Our question: which of 8 point defects in crystals that contain tantalum has a change in volume per atom of 1.76 %, within 0.09 %? We calculate the change in volume per atom for one candidate at a time, with GFN1-xTB in tblite 0.8.0.

Earlier calculations give the distance to the site's neighbours of each candidate. They are listed below.

```
candidate   crystal structure                      defect  mean distance to neighbours (Å)
TaW2MoS8                P-6m2  Te-doped, cell of 36 atoms                            2.744
TaMo3Se3S5                 Pm                      10% Cl                            2.589
TaSi3C4                  P3m1  Nb-doped, cell of 32 atoms                            2.199
TaWMo2Se8                Pmm2   I-doped, cell of 24 atoms                            2.860
TaMo3Se2S6                 Pm  Cl-doped, cell of 24 atoms                            2.600
TaW3SeS7                 P3m1                     4.76% P                            2.514
TaMo3Se8                P-6m2  Br-doped, cell of 36 atoms                            2.983
TaMo3S8                 P-6m2   P-doped, cell of 36 atoms                            2.532
```

In earlier results for point defects in crystals that contain tantalum, distance to the site's neighbours and change in volume per atom mostly rise together. So we pick candidates by their distance to the site's neighbours.

We begin with P-doped TaMo3S8. Its calculated change in volume per atom is −1.03 %.

To bring the value up, the next candidate has a larger distance to the site's neighbours: I-doped TaWMo2Se8 (2.860 Å). The result is 1.70 %.

So this is the crystal that matches the target of 1.76 %. The search ends.